## Looking through crystals that contain tellurium for a suitable band gap

This part looks for a crystal among 11 crystals that contain tellurium whose band gap is 2.2 eV, with a tolerance of 0.1 eV. Candidates are calculated one after the other with PBEsol+D3(BJ), using GPAW. For the relaxation of the crystal structures, PBEsol was used, a different method from the one behind these values. The following table gives the mean atomic mass of all candidates, which is known beforehand.

```
candidate            mean atomic mass (u)
Zn3CdHgTe5 (Cm)                    114.71
Zn10TeSe8S (Cm)                     72.26
LiGaHg2Te4 (I-4)                   123.53
Mg6Te5Se (Cm)                       71.90
ZnBeCdTe3 (P3m1)                    94.93
MgZn2Al3Sb3Te3 (Cm)                 82.01
Sr4Te3S (Pm-3m)                     95.67
BiSbTe2S (R3m)                     123.60
Cd10TeSe8S (Cm)                     95.78
Hg10TeSe8S (Cm)                    139.87
AlHgBiTe4 (I-4)                    135.28
```

Among crystals that contain tellurium, the band gap has mostly been found to decrease as the mean atomic mass becomes higher in earlier results, so this helped decide which candidate to try next.

The search starts with BiSbTe2S, which gives 0.0 eV. The value is too low. The next choice is therefore Mg6Te5Se, which has a lower mean atomic mass of 71.90 u, and its result is 2.1 eV. This result is close enough to the target of 2.2 eV, so the search ends with this crystal after two runs.